## Search among crystals of space group R-3m that contain antimony for a given volume per atom

The question is which of 9 crystals of space group R-3m that contain antimony has a volume per atom of 21.75 Å³, within 0.60 Å³. The volume per atom is calculated with PBE in VASP 6.6.1, one candidate after the other. Each candidate's mean atomic mass is already known. It is listed below.

| candidate | mean atomic mass (u) |
|---|---|
| Ge3Sb2 | 92.3 |
| CdSb2O2 | 77.6 |
| Sb2As3 | 93.7 |
| Mn2SbN3 | 45.6 |
| AlIn3Sb2 | 102.5 |
| Sn3Sb2 | 119.9 |
| NaSb2 | 88.8 |
| BiSbS4 | 76.5 |
| BiSb4 | 139.2 |

The search relies on a rule for crystals of space group R-3m that contain antimony. From earlier results, those with a higher mean atomic mass mostly show a larger volume per atom.

First we calculate CdSb2O2. The volume per atom is 37.36 Å³. Above the target, so we move to a lower mean atomic mass. Mn2SbN3 has 45.6 u and gives 14.21 Å³. The result is below the target. Next is BiSbS4, whose mean atomic mass is higher, at 76.5 u. It gives 24.37 Å³. No crystal was found. The mean atomic mass of the wanted crystal is expected to lie between 45.6 u and 76.5 u, given the results and the rule that guided the search. None of the remaining candidates falls there. The nearest value came from BiSbS4: 24.37 Å³. The search used three runs in total.